### Search among crystals with the rock-salt structure for a target minimum direct gap

We look for a crystal among 13 crystals with the rock-salt structure with a minimum direct gap of 9.260 eV, to within 0.400 eV. Each run covers one candidate, with GLLB-SC in GPAW. Structures come from an earlier relaxation with PBE. The mean atomic mass is available for all candidates:

\begin{tabular}{lr}
\hline
candidate & mean atomic mass (u) \\
\hline
LiF & 13 \\
MgTe & 76 \\
CaSe & 60 \\
AlN & 20 \\
CaTe & 84 \\
PbTe & 167 \\
PbSe & 143 \\
ZnO & 41 \\
NaBr & 51 \\
NaCl & 29 \\
KF & 29 \\
MgO & 20 \\
AgI & 117 \\
\hline
\end{tabular}

The choice is guided by earlier results for crystals with the rock-salt structure: there, a higher mean atomic mass mostly means a smaller minimum direct gap. Starting with AgI, we obtain a minimum direct gap of 2.772 eV. The value falls short, so we choose a lower mean atomic mass. NaCl, with 29 u, gives 9.411 eV. The target of 9.260 eV is met, and the search ends with this crystal.